The question addressed here is which pressure gives CeO2 (fluorite) a minimum direct gap of 2.14 eV, to within 0.01 eV. Runs are carried out with PBEsol in GPAW 26.7.0. The available runs are restricted to 0, 2, 4 and 6 GPa.

Run one is made at 0 GPa and gives 2.05 eV. The first run was made at one end of the range of settings, and its value came out too low. Only settings on one side of it therefore remain, so 2 GPa was run next, giving 2.08 eV. On a linear estimate from the two most recent runs, the target lies near 6.0 GPa. A run at 6 GPa, the nearest available setting, gives 2.14 eV. The target is reached to within tolerance, and the search ends.

The table below gives each of the runs described above, in the order in which they were completed.

| pressure (GPa) | minimum direct gap (eV) |
|---|---|
| 0 | 2.05 |
| 2 | 2.08 |
| 6 | 2.14 |